Using MACE-MPA-0 in MACE 0.3.16, we calculate the minimum optical phonon frequency of 10 crystals of space group Pmn2_1 that contain phosphorus one at a time until one reaches 127 cm⁻¹, within 4 cm⁻¹. Earlier calculations provide the volume per atom for all of the candidates, summarised in the table that follows.

| candidate | volume per atom (Å³) |
|---|---|
| Nb2MnCrP2 | 13.269 |
| Mn2CoNiP2 | 11.328 |
| MnCo2WP2 | 11.582 |
| AlInAsP | 24.796 |
| Ru2SbP | 15.828 |
| CoPtW2P2 | 13.435 |
| In2PCl | 25.655 |
| GaInAsP | 25.119 |
| OsAsP | 15.989 |
| Cr2AsP | 13.447 |

Among crystals of space group Pmn2_1 that contain phosphorus, a larger volume per atom has mostly gone together with a lower minimum optical phonon frequency in earlier results, and the search makes use of this.

The search starts with In2PCl, whose minimum optical phonon frequency is found to be 26 cm⁻¹. Being below the target, this result leads us to Mn2CoNiP2, which has a smaller volume per atom of 11.328 Å³. The calculation returns 125 cm⁻¹. This crystal is therefore the one being looked for, and the search stops.